**Search over share of P replaced by Te for a target lattice parameter a of Al2GaAs2P (Cm)**

This search looked for the share of P replaced by Te that brought the lattice parameter a of Al2GaAs2P (Cm) to 13.489 Å, within 0.020 Å, using GFN1-xTB calculations in tblite. No runs were possible at settings other than 0, 11.11, 16.67 and 25 %.

The starting point was 0 %, where the value came out as 13.148 Å. Because the first run had already used an extreme setting and its value was too low, the search could only move in one direction. The next run used 16.67 %, which gave 13.255 Å. Still short of the target, the search went further in the same direction, to 25 %. The value there was 13.477 Å. The result matched the target of 13.489 Å within the tolerance, and no further runs were made.